The biaxial strain in the (001) plane at which the volume per atom of Au (fcc) comes to 16.935 Å³, within 0.005 Å³, is sought. Calculations were performed with PET-OMAD-S in UPET 0.3.1. No settings other than -0.8, 0, +0.8 and +1.6 % were considered in the calculations.

The search is started at -0.8 %, where 16.898 Å³ is obtained. The next run used +0.8 %, which gave 16.969 Å³. This setting was chosen on the side indicated by physics, since stretching a crystal usually gives it more volume and the preceding value was too low.

The target is estimated at about +0.03 % by a straight line through the two latest runs. The nearest setting that can be used is 0 %, and it gives 16.938 Å³. The deviation from the target is within the tolerance. The search was therefore closed.